Among 11 films with (11-20) faces, we look for one with a surface energy of 1.99 J/m², to within 0.10 J/m². Each candidate is calculated in turn with PET-MAD-S 1.6, using UPET. Earlier calculations give the mean nearest-neighbour distance of each candidate, as listed below.

| candidate | crystal structure | film | mean nearest-neighbour distance (Å) |
|---|---|---|---|
| ZnSnO3(11-20) | R3c | 10.7 Å | 1.975 |
| Zn2Hg2SeS3(11-20) | P3m1 | 8.2 Å | 2.374 |
| Al2BAs3(11-20) | P3m1 | 9.5 Å | 2.242 |
| ZrHfC2(11-20) | R-3m | 8.2 Å | 2.251 |
| AuSn(11-20) | NiAs type | 6.5 Å | 2.807 |
| TiNbN2(11-20) | P3m1 | 8.0 Å | 1.953 |
| Al2GaIn2Sb5(11-20) | R3m | 4.5 Å | 2.671 |
| SrGaCu2(11-20) | R-3m | 8.4 Å | 2.582 |
| MoB2(11-20) | P6/mmm | 13.6 Å | 1.948 |
| TiWC(11-20) | P3m1 | 4.5 Å | 2.045 |
| Al5P3N2(11-20) | R3m | 5.4 Å | 2.072 |

Earlier results for films with (11-20) faces show that those with a larger mean nearest-neighbour distance mostly have a lower surface energy, and this guides the choice.

Our first choice is ZnSnO3(11-20). The result is 1.57 J/m². We are below the target, so we move to a smaller mean nearest-neighbour distance and take MoB2(11-20) (1.948 Å). The result is 1.97 J/m². So this is the crystal in question, and no further candidates need to be checked.